The question was which of these 12 crystals that contain iridium has a net spin moment per atom of 1.40 μB, give or take 0.04 μB. I ran the candidates one by one with PBEsol in Quantum ESPRESSO 7.5. Below is what earlier calculations give for the density of states near the Fermi level of each candidate.

| candidate | structure | DOS within 0.2 eV of the Fermi level (states/eV per atom) |
|---|---|---|
| Mn2Au3Ir3 | P-4m2 | 0.85 |
| MnFeNi5Ir | Pmm2 | 1.04 |
| Ta4Fe2IrOs | R-3m | 0.84 |
| Fe2NiIr | P2/m | 1.17 |
| Al3CoNiIr | P3m1 | 0.67 |
| Co2Ir | P-3m1 | 0.93 |
| Al5CoNi2CuIr | Pm | 0.37 |
| Co2IrMo | P4/mmm | 0.88 |
| Ir2Pb2O5 | P4/mmm | 0.61 |
| CoIr3Si2Ge2 | P4mm | 0.80 |
| MnIr5 | Cmmm | 0.82 |
| Co3IrSi4 | Pm | 0.43 |

For crystals that contain iridium, earlier results show a clear trend. A higher density of states near the Fermi level usually means a larger net spin moment per atom. So I picked candidates with that in mind.

Ta4Fe2IrOs came first, with a result of 0.43 μB. That is too low, so I picked a crystal with a higher density of states near the Fermi level: Fe2NiIr, at 1.17 states/eV per atom. It gave 1.41 μB. This one fits, so I stopped here.